Calculations with MEAM, run in LAMMPS 22 Jul 2025, are used to locate the strain along [110] under uniaxial stress at which the volume per atom of Ni3Pt (Cu3Au type) comes to 12.03 Å³, with a tolerance of 0.01 Å³. Calculations are available at -1.5, 0, +1.5 and +3 % and at no other settings.

The search opens with a run at 0 %, which gives 11.96 Å³. With the current result too low, the next step follows from the fact that stretching a crystal usually gives it more volume. That step is +1.5 %, and its value is 12.03 Å³. The target of 12.03 Å³ is thereby met within the tolerance, after two runs in all.